**Screening crystals of two elements by their refractive index**

In this example we search among 14 crystals of two elements. The goal is a refractive index of 2.01, within 0.04. We run PBEsol calculations in Quantum ESPRESSO, one candidate after another.

Here is a table of the band gap for all candidates. The values come from earlier calculations.

```
candidate    structure  band gap (eV)
BeS           wurtzite          3.441
LiF           wurtzite          7.591
SnF2          fluorite          3.167
LiI        zinc blende          4.320
PbF2          P4_12_12          4.122
Sc2O3           P6/mmm          1.332
TiO2          P6_3/mmc          3.341
GaF3         ReO3 type          4.262
SrH2              Pnma          2.857
CaI2              Pnnm          3.333
YF3          ReO3 type          7.368
ZrO2            rutile          3.591
ZnS        zinc blende          2.095
SrCl2         fluorite          5.257
```

Here is a useful pattern from earlier results. Among crystals of two elements, the refractive index is mostly lower when the band gap is larger. This guides the search.

We start with YF3. The calculation gives 1.41. This falls short of the target. Next we look for a smaller band gap. We take GaF3, whose band gap is 4.262 eV. It yields 1.47. The target is higher than this. We move to a crystal with a smaller band gap. That is Sc2O3, at 1.332 eV. The result is 2.02. This is the crystal we were looking for. The search stops here.